Volume per atom across crystals that contain silicon: searching for a target value

Out of 16 crystals that contain silicon, the goal is one with a volume per atom of 16.7 Å³, within 0.7 Å³. Candidates are calculated one after another with r2SCAN in VASP.

The mean atomic mass of each candidate, known in advance, is listed here.

| candidate | structure | mean atomic mass (u) |
|---|---|---|
| Ta2Mo2Si7Ge | P4mm | 68.6 |
| Si3N4 | I-43d | 20.0 |
| LiNi2Si | Heusler | 38.1 |
| SiO2 | P2_1 | 20.0 |
| LaLuRu6Si4 | P6/mmm | 86.1 |
| SiSe2 | I-42d | 62.0 |
| NbSi | zinc blende | 60.5 |
| Si2Pb | P3m1 | 87.8 |
| ZrHf3Si3Ge | Pm | 97.9 |
| GaCuSi2O6 | R3 | 28.5 |
| Zn3SiSe | P3m1 | 60.6 |
| CoPt2Si6 | P-3m1 | 68.6 |
| Pd2Pt6Si7Ge | Pm | 103.3 |
| Ni2SiGe | P2_1/c | 54.5 |
| Ni3Pd2RuSi3 | Amm2 | 63.8 |
| LuYSi2O7 | C2 | 39.3 |

What helps in picking candidates is that, for crystals that contain silicon, earlier results mostly pair a higher mean atomic mass with a larger volume per atom.

I started with Ta2Mo2Si7Ge, which gives 14.1 Å³. To bring the value up, the next candidate needs a higher mean atomic mass. That is LaLuRu6Si4, with 86.1 u, which gives 16.2 Å³. So this crystal is the one, found after two runs.